The aim is to find the share of Zn replaced by Cd giving MgZn5O6 (C2) a volume per atom of 16.251 Å³, accurate to 0.200 Å³. Each run is a PBE calculation in CP2K 2026.2. Any answer must be taken from the settings that can actually be run, which are 0, 20, 60, 80 and 100 %.

The first run, at 60 %, gives 14.649 Å³. This is below the target. With only one point, the direction is not yet clear, so we try 20 % next, which gives 13.159 Å³. The last step went the wrong way, so the next run is at 80 %, on the other side. It gives 15.444 Å³.

Since the last step fell short of the target while moving the right way, we continue to 100 %. The result is 16.303 Å³. This meets the target of 16.251 Å³ within the tolerance, so no further runs are needed. By interpolation between the runs, exactly 16.251 Å³ would fall at about 98.8 %.